Using VASP 6.6.1 with r2SCAN+rVV10, we looked for the biaxial strain in the (001) plane at which AgMo (P4/mmm) attains a Fermi velocity of 6.043 ×10⁵ m/s, accepting results within 0.020 ×10⁵ m/s. Structural relaxation was carried out separately, with PBEsol, ahead of these calculations. Runs are available at -1.2, 0, +1.2 and +2.4 % and at no other settings.

The first run, at 0 %, gives 6.143 ×10⁵ m/s.
The result is above the target, but from one run the direction to take is unclear. A run at -1.2 % gives 6.240 ×10⁵ m/s.
From a straight line through the last pair of results, the target should be reached near +1.2 %. The nearest setting available to us is +1.2 %, and it yields 6.034 ×10⁵ m/s.
This meets the target of 6.043 ×10⁵ m/s within the tolerance, which concludes the search.